## Data for AlN (P4_2/mnm): minimum direct gap against pressure

At which pressure does the minimum direct gap of AlN (P4_2/mnm) reach 3.99 eV, within 0.02 eV? This is determined by calculations with PBE in the unnamed code. No settings other than -2, -1, 0, 0.3, 0.7, 1.5, 3, 5, 7.5 and 10 GPa were considered in the calculations.

The search is started at 5 GPa, where 3.91 eV is obtained. The value is too low. Since one run does not show which way to go, a second run is made at 3 GPa. It gives 3.84 eV.

By a linear estimate from the last two runs, the target lies at about 7.29 GPa. The run is made at the nearest available setting, 7.5 GPa, and gives 3.99 eV. The deviation from the target is within the tolerance. The search was therefore closed.